The aim is to find, by calculation with LDA in VASP, the strain along [100] under uniaxial stress for which the transverse strain of FeNiS4 (P2/m) equals -0.205 % within 0.030 %. Calculations are available at -1, -0.5, +0.5 and +1 % and at no other settings.

The first run, at -0.5 %, gives 0.139 %. With the current result too high, the next step follows from the fact that a crystal that is stretched in one direction usually shrinks across it. That step is +1 %, and its value is -0.267 %. With the target between the values at -0.5 % and +1 %, the next setting is +0.5 %, lying between these two. The result is -0.134 %. Although the results for the neighbouring settings +0.5 % and +1 % enclose the target of -0.205 %, both remain outside the tolerance. The best of them is +1 %, which gives -0.267 %. By linear interpolation the target would be reached at about +0.77 %.

Each of the runs discussed so far appears in the table that follows, arranged in order of execution.

<table>
<tr><th>strain (%)</th><th>transverse strain (%)</th></tr>
<tr><td>-0.5</td><td>0.139</td></tr>
<tr><td>1</td><td>-0.267</td></tr>
<tr><td>0.5</td><td>-0.134</td></tr>
</table>